### Using pressure to adjust the mean nearest-neighbour distance of MoB2 (P6_3/mmc)

The goal is a mean nearest-neighbour distance of 1.901 Å for MoB2 (P6_3/mmc), with a tolerance of 0.001 Å. We vary the pressure and calculate each case with PBEsol in Quantum ESPRESSO 7.5. The available settings are limited to 0, 4, 8 and 16 GPa. Other settings cannot be computed.

The first run, at 0 GPa, gives 1.929 Å.
Here the result is too high. Since pressure usually brings the atoms closer together, we can tell where to look rather than guess. The next run uses 4 GPa, and it yields 1.922 Å.
Drawing a straight line through the last two results, we expect the target near 16.0 GPa. We run at 16 GPa, the closest setting available, and obtain 1.901 Å.
That is close enough to 1.901 Å, and we can stop here.